Using PBEsol in GPAW 26.7.0, we look for the pressure that brings the mean nearest-neighbour distance of RbK2BiCl6 (Fm-3m) to 2.8854 Å, with a tolerance of 0.0060 Å. The available settings are limited to 0, 1.5, 3 and 4.5 GPa.

Starting at 0 GPa, the result is 2.9814 Å.

Our current value is too high, and pressure usually brings the atoms closer together. The search therefore moves to 1.5 GPa, which gives 2.9287 Å.

From a straight line through the previous two runs, the estimate is about 2.7 GPa. The next run is at 3 GPa, as near to it as we can get, giving 2.8891 Å.

This is close enough to the target, and no further runs are needed.